## Which uniaxial strain along z gives the wanted volume per atom for CsPbBr3 (cubic perovskite)

I want the uniaxial strain along z at which the volume per atom of CsPbBr3 (cubic perovskite) reaches 39.5 Å³, within 0.1 Å³. I calculate it with PBEsol in the unnamed code. I can only run the calculation at -3, -2.4, -1.8, -1.2, -0.6 and 0 %.

Starting point −0.6 %. Result: 40.2 Å³. So far the result is too high. I know that stretching a crystal usually gives it more volume. That points to −1.2 %, and there I got 40.0 Å³. Right way, too small a step. I try −1.8 %, which gives 39.8 Å³.

The last step went the right way, only not far enough. At −3 % the result is 39.3 Å³. A linear estimate gives about −2.52 %. I take −2.4 %, the nearest setting, and get 39.5 Å³. That is within the tolerance, so I stop here.